Finding the strain along [1-100] under uniaxial stress that gives HfSeS (P3m1) a chosen transverse strain

In this part I wanted to find out at which strain along [1-100] under uniaxial stress the transverse strain of HfSeS (P3m1) reaches -0.253 %, within 0.030 %. To answer this I ran calculations with PBE+D3(BJ) in GPAW 26.7.0. Only -1.5, -0.75, +0.75 and +1.5 % could be used as settings in my runs.

At +0.75 %, where I began, the value came out as -0.132 %. The value so far was too high. Since a crystal that is stretched in one direction usually shrinks across it, I moved to +1.5 %, which gave -0.263 %. The result is within the tolerance, which ended the search after two runs.